At which biaxial strain in the (0001) plane does the mean nearest-neighbour distance of Na2TaNbO6 (R3) come to 2.034 Å, within 0.002 Å? We answer this with PBE calculations in GPAW 26.7.0. Calculations are available only at -1, 0, +1 and +2 %.

At -1 %, the first calculation yields 2.009 Å. The value so far is too low. Since stretching a crystal usually moves its atoms apart, the next run used 0 %, which gave 2.021 Å. Drawing a straight line through the last two results gives about +1.1 % for the target. At +1 %, the nearest setting available, the result is 2.033 Å. The run at +1 % gives 2.033 Å, which meets the target of 2.034 Å. The search took three runs.